This section determines the strain along [0001] under uniaxial stress at which ZrHfGeN (R3m) attains a volume per atom of 15.75 Å³, with a tolerance of 0.01 Å³. All runs use PET-OMat-S in UPET 0.3.1. Only the settings -3, -1.5, 0, +1.5 and +3 % can be computed.

The first run, at 0 %, gives 15.81 Å³. The value so far is too high. It is known that stretching a crystal usually gives it more volume. The next setting is therefore -3 %, on the side this points to. It gives 15.68 Å³. By a linear estimate, the target lies at about -1.4 %. The closest setting we can use is -1.5 %, which gives 15.75 Å³. The tolerance is satisfied. The search therefore ends.